In this example we ask which of 10 crystals of space group I4/mmm has a mean nearest-neighbour distance of 2.641 Å, within 0.050 Å. The mean nearest-neighbour distance is calculated for one candidate at a time, using rev-vdW-DF2 in CP2K. The table below gives the mean atomic mass of each candidate, which is known in advance.

```
candidate,mean atomic mass (u)
WSi2,80.0
SrN2,38.5
HfTa2C3,96.1
MgN2,17.4
Cd5Te4Se,115.1
SrPd2Sb2,108.8
Nb2W,123.2
GaIn2N3,56.9
Pt,195.1
CaN2,22.7
```

It helps to know a trend seen in earlier results for crystals of space group I4/mmm: a higher mean atomic mass usually comes with a larger mean nearest-neighbour distance. We rely on this trend when picking candidates.

For the first run we choose MgN2, and obtain 1.580 Å. This is too low, so we next choose a crystal with a higher mean atomic mass: Nb2W, whose mean atomic mass is 123.2 u. It gives 2.794 Å. From a straight line through the last two results we estimate a mean atomic mass of about 109.9 u. The best match among the remaining crystals is SrPd2Sb2 (108.8 u), for which we find 2.887 Å. Contrary to the rule of thumb, SrPd2Sb2 moves the result away from the target. We should keep in mind that other factors besides the mean atomic mass play a part. Since the value is too high, the next candidate should have a lower mean atomic mass. We take WSi2 (80.0 u) and find 2.608 Å. This is the crystal we were looking for, and the search ends here after four runs.